# Pressure as a route to a target minimum direct gap in WMoO6 (Cmmm)

The pressure is varied until the minimum direct gap of WMoO6 (Cmmm) comes to 0.744 eV, within 0.006 eV. The runs use LAK in VASP 6.6.1. Before these calculations, the structures had been relaxed with r2SCAN. The search is limited to the settings 0, 5, 10 and 15 GPa, since runs are possible there and nowhere else.

Starting at 0 GPa, the calculation gives 0.633 eV.

The result of the first run, taken at an end of the available settings, is too low. This leaves the settings on one side only. With 5 GPa, the calculation gives 0.674 eV.

Drawing a straight line through the last two results puts the target near 13.5 GPa. The next run is at 15 GPa, the nearest setting available, and gives 0.747 eV.

That lies within the tolerance around the target of 0.744 eV. The search stops here.